TaV2CN2 (Amm2): solving for the biaxial strain in the (001) plane that yields a given density

This search looks for the biaxial strain in the (001) plane that brings the density of TaV2CN2 (Amm2) to 9.45 g/cm³ within 0.02 g/cm³, using VASP with r2SCAN. You can choose from -2.4, -1.6, -0.8 and 0 %. Other settings cannot be run.

Our first setting is 0 %, which gives 9.35 g/cm³. Running −0.8 % next gives 9.46 g/cm³. This setting was chosen because the value was too low and stretching a crystal usually lowers its density. Since the value is within the tolerance, the workflow stops at this point.